The aim is to find, among 10 crystals of space group P3m1, a crystal whose band gap is 0.71 eV to within 0.06 eV. Candidates were calculated one after another using WC in FLEUR. Before these calculations, all structures were relaxed with PBE.

Each candidate is listed below together with its known mean atomic mass.

| candidate | mean atomic mass (u) |
|---|---|
| Nb3VC2 | 58.95 |
| YAlIn2N4 | 50.19 |
| Si5SnC6 | 27.60 |
| CaGaSiH | 34.72 |
| AlInAsP | 61.92 |
| Al2GaSb3 | 81.49 |
| CuAgSnBi | 124.78 |
| Al2GaAs3 | 58.08 |
| ZnBeO2 | 26.60 |
| Al2GaP3 | 36.10 |

Among crystals of space group P3m1, a higher mean atomic mass has in earlier results mostly gone together with a smaller band gap, and the search makes use of this.

Starting with Al2GaSb3, the result is 0.29 eV. To raise the result, a candidate with a lower mean atomic mass is needed. AlInAsP, at 61.92 u, gives 0.54 eV. The last two results define a straight line. It reaches the target at a mean atomic mass of about 48.61 u. Among those left, YAlIn2N4 is closest, at 50.19 u, and gives 0.68 eV. The result falls within the tolerance, so this crystal is the one that was looked for, and the search ends after three runs.